Locating a given minimum direct gap among crystals that contain silicon

The question considered is which of 13 crystals that contain silicon reaches a minimum direct gap of 4.5 eV, with a tolerance of 0.3 eV. The minimum direct gap is computed candidate by candidate, with PBE0@PBE in GPAW 26.7.0. All calculations start from structures previously relaxed with PBEsol.

The mean atomic mass of each candidate is already known and is listed below.

```json
[
  {"candidate": "ZrSiO4", "structure": "F-43m", "mean atomic mass (u)": 30.55},
  {"candidate": "Cd2SiSnO6", "structure": "R3", "mean atomic mass (u)": 46.76},
  {"candidate": "ZrHfSi2O8", "structure": "I-4m2", "mean atomic mass (u)": 37.82},
  {"candidate": "Si5Sn", "structure": "I-4m2", "mean atomic mass (u)": 43.19},
  {"candidate": "Si3SnO8", "structure": "C2", "mean atomic mass (u)": 27.58},
  {"candidate": "ZrSi2GeO8", "structure": "P3m1", "mean atomic mass (u)": 29.00},
  {"candidate": "SiO2", "structure": "Ima2", "mean atomic mass (u)": 20.03},
  {"candidate": "SiGe", "structure": "Ama2", "mean atomic mass (u)": 50.36},
  {"candidate": "SiGeO4", "structure": "I-4m2", "mean atomic mass (u)": 27.45},
  {"candidate": "SiO2", "structure": "I4_1/amd", "mean atomic mass (u)": 20.03},
  {"candidate": "HfSiO4", "structure": "F-43m", "mean atomic mass (u)": 45.10},
  {"candidate": "HfSiSnO6", "structure": "P1", "mean atomic mass (u)": 46.81},
  {"candidate": "Si5GeC6", "structure": "P31m", "mean atomic mass (u)": 23.76}
]
```

The choice of candidate is guided by earlier results for crystals that contain silicon: where the mean atomic mass is higher, the minimum direct gap is mostly smaller.

For ZrHfSi2O8, the first crystal calculated, the minimum direct gap is 8.2 eV.

The value is above the target. Next comes a crystal with a higher mean atomic mass: SiGe, at 50.36 u. Its result is 1.7 eV.

On a straight line through the last two points, the target corresponds to a mean atomic mass of approximately 44.96 u. The nearest remaining crystal, HfSiO4 (45.10 u), gives 7.2 eV.

The straight line through the two most recent results reaches the target at a mean atomic mass of about 47.68 u. HfSiSnO6, whose mean atomic mass of 46.81 u is nearest, yields 5.9 eV.

The search closes here without a result. According to the results collected and the rule used to guide the search, a crystal meeting the aim would have a mean atomic mass from 46.81 u to 50.36 u, and no untried candidate lies in this range. The closest approach, 5.9 eV, belongs to HfSiSnO6.